The aim is the share of Si replaced by Ge giving Pd2Si (P-62m) a mean nearest-neighbour distance of 2.508 Å, within 0.001 Å, found by PBE calculations in CP2K 2026.2. The runs are restricted to 0, 33.3, 66.7 and 100 %.

Run one, at 33.3 %, gives 2.506 Å.
The result falls short of the target, and a single run fixes no direction, so a trial at 100 % is made, giving 2.566 Å.
Since the target falls between the runs at 33.3 % and 100 %, the next run, at 66.7 %, gives 2.508 Å.
As this lies within the tolerance, no further runs are needed. The search took three runs.